Films that contain silicon: selection by work function

For 12 films that contain silicon, the question is which one reaches a work function of 4.782 eV within 0.040 eV. One candidate after another is calculated with PBEsol, using VASP. The following table lists the mean nearest-neighbour distance of each candidate, known from earlier calculations.

| candidate | crystal structure | film | mean nearest-neighbour distance (Å) |
|---|---|---|---|
| TaSi2(001) | I4/mmm | 16.3 Å | 2.5964 |
| MgScPtSi(10-10) | P6_3mc | 11.2 Å | 2.5570 |
| Sr3La2Si10(11-20) | – | 10 Å, La at the surface | 2.6414 |
| MnSi(001) | P2_13 | 6.7 Å | 2.3252 |
| LaMnRuSi2(100) | I-4m2 | 6.1 Å | 2.5090 |
| ZrTiSi2(100) | Pmn2_1 | 5.5 Å | 2.4853 |
| PdSi(001) | Pnma | 12.2 Å | 2.4196 |
| Si3GeC2(100) | I-4m2 | 6.5 Å | 1.9398 |
| Hf2SiC(100) | Imm2 | 7.7 Å | 2.1803 |
| NiSi2P3(100) | Imm2 | 5.2 Å | 2.2054 |
| HfCoIrSi2(110) | Cmme | 9.5 Å | 2.3477 |
| SnGeSiC(11-20) | R3m | 5.6 Å | 2.0491 |

Earlier results for films that contain silicon show that those with a larger mean nearest-neighbour distance mostly have a smaller work function, and this guides the choice.

Calculation begins with PdSi(001), which gives 4.620 eV. Since the result falls short of the target, the next candidate is HfCoIrSi2(110), with a smaller mean nearest-neighbour distance of 2.3477 Å. Its result is 4.763 eV. The result matches the target of 4.782 eV within the tolerance, so this is the crystal that was looked for.